**Screening crystals that contain oxygen for a given density**

Which of 12 crystals that contain oxygen has a density of 6.134 g/cm³, within 0.100 g/cm³? The density is calculated with PBE in VASP, one candidate at a time.

The mean atomic mass of every candidate is already known and is listed below.

| candidate | mean atomic mass (u) |
|---|---|
| NaLiB2O4 (I-4) | 14.44 |
| ScInSiGeO7 (P1) | 33.86 |
| GeTe2O6 (P2_1/c) | 47.09 |
| HfIrMo2O8 (C2/m) | 57.55 |
| In6IrSi2O8 (Fm-3m) | 62.66 |
| MgNiO2 (P3m1) | 28.75 |
| LaTaO4 (P2_1/c) | 63.98 |
| Sr2NbAsO6 (P4/mmm) | 43.91 |
| TlAg2AsO4 (I-42m) | 69.88 |
| Ta2Cd2O7 (Fd-3m) | 63.52 |
| MoSO (half-Heusler) | 48.00 |
| Ca2ZnCdO4 (P4/mmm) | 40.24 |

Previous results on crystals that contain oxygen indicate that the density is mostly higher when the mean atomic mass is higher. This trend directs the search.

The calculation for ScInSiGeO7 comes first and yields 4.447 g/cm³. Too low. A crystal with a higher mean atomic mass is chosen, HfIrMo2O8 (57.55 u), and gives 8.139 g/cm³. Linear estimate from the last two results: a mean atomic mass of about 44.68 u. The closest remaining candidate is Sr2NbAsO6, at 43.91 u. Result: 5.356 g/cm³. The last two results define a straight line that reaches the target at a mean atomic mass of about 47.72 u. The next candidate, MoSO (48.00 u), gives 5.664 g/cm³. Outcome: no crystal found. Taken together, the results and the search rule put the expected mean atomic mass between 48.00 u and 57.55 u. None of the candidates not yet computed falls in this interval. Closest value obtained: 5.664 g/cm³, for MoSO.